Calculations with PBE in VASP 6.6.1 determine at which biaxial strain in the (100) plane the density of Ag5PdSn2 (Pmm2) comes to 9.54 g/cm³ within 0.02 g/cm³. The available settings are limited to 0, +1, +2 and +3 %.

The first run, at 0 %, gives 9.75 g/cm³. The current value is too high. Since stretching a crystal usually lowers its density, the next run uses +1 % and gives 9.64 g/cm³.

A linear estimate from the last two runs places the target near +1.9 %. We run the closest available setting, +2 %, and obtain 9.54 g/cm³. This value is within the tolerance, which ends the search.